### Choosing the biaxial strain in the (010) plane for a desired strain normal to the plane in Zr2HfTa3N6 (Pmm2)

The target is a strain normal to the plane of −0.46 % for Zr2HfTa3N6 (Pmm2), with a tolerance of 0.05 %, and the setting to be varied is the biaxial strain in the (010) plane. The calculations are done with PET-MAD-S 1.6 in UPET 0.3.1. Runs can be carried out only at -1, -0.5, +0.5 and +1 %, so the answer has to be found among these settings.

The initial run is made at +0.5 % and gives −0.24 %.

A crystal that is stretched in a plane usually gets thinner across it, as is known from physics. With the current value too high, this fixes the side on which the next setting lies, and +1 % was therefore run. Its result was −0.46 %.

The value now agrees with the target of −0.46 % within the tolerance, and the search is complete after two runs.